Selection from crystals of space group I4/mmm that contain hydrogen by elastic constant C33

This search targets an elastic constant C33 of 133.7 GPa, within 3.0 GPa, among 8 crystals of space group I4/mmm that contain hydrogen. Each candidate is calculated separately with PET-OMAD-S in UPET. The candidates and their formation energy, as obtained in earlier calculations, are:

```
candidate	formation energy (eV/atom)
Ca2HgH6	-0.26
Ca2ZnH6	-0.40
Hf3TiH8	-0.58
Ba2HgH6	-0.33
Li2PdH4	-0.35
Ca2CdH6	-0.31
Sr2HgH6	-0.31
Zr3TiH8	-0.64
```

Guided by earlier results for crystals of space group I4/mmm that contain hydrogen, in which the elastic constant C33 is mostly lower where the formation energy is higher, the search proceeds accordingly. For Li2PdH4, the first candidate, the elastic constant C33 comes out as 70.4 GPa. The value is too low. Next comes Hf3TiH8, with a lower formation energy of −0.58 eV/atom, giving 135.8 GPa. No further candidates need to be examined, since this crystal meets the tolerance.